Which of 10 crystals that contain gallium has a formation energy of -0.8032 eV/atom, within 0.0900 eV/atom? Candidates are calculated one after another with PBEsol in VASP 6.6.1. Below, the volume per atom of each candidate is given as found in earlier calculations.

<table>
<tr><th>candidate</th><th>volume per atom (Å³)</th></tr>
<tr><td>Y2GaAsN4 (Pm)</td><td>15.1</td></tr>
<tr><td>AlGa3As3P (Pm)</td><td>22.1</td></tr>
<tr><td>AlGa2In3Sb6 (P31m)</td><td>31.7</td></tr>
<tr><td>Al2Ga2In4Sb3As5 (Amm2)</td><td>27.7</td></tr>
<tr><td>AlGaAsP (Pmc2_1)</td><td>21.5</td></tr>
<tr><td>Al3Ga3WO12 (R3)</td><td>9.6</td></tr>
<tr><td>Ga6In2SbAsP6 (P1)</td><td>22.6</td></tr>
<tr><td>AlGaIn2As4 (Cm)</td><td>25.4</td></tr>
<tr><td>CaGaSiH (P3m1)</td><td>16.5</td></tr>
<tr><td>AlGaB2O6 (R32)</td><td>8.3</td></tr>
</table>

Within crystals that contain gallium, earlier results link a larger volume per atom to a higher formation energy in most cases, which guides the choice of candidates.

A first calculation, for AlGaB2O6, yields -2.5260 eV/atom.

The value is below the target. A candidate with a larger volume per atom, Ga6In2SbAsP6 at 22.6 Å³, gives -0.2840 eV/atom.

Joining the two latest results by a straight line points to a volume per atom of roughly 19.3 Å³. AlGaAsP, with 21.5 Å³, is nearest among those left and yields -0.4179 eV/atom.

Since the result exceeds the target, CaGaSiH follows, its volume per atom being smaller at 16.5 Å³. The result is -0.4303 eV/atom.

Too high a value calls for a smaller volume per atom. The candidate Y2GaAsN4, with 15.1 Å³, is calculated next and gives -0.7770 eV/atom.

The search ends here, since this crystal meets the target of -0.8032 eV/atom.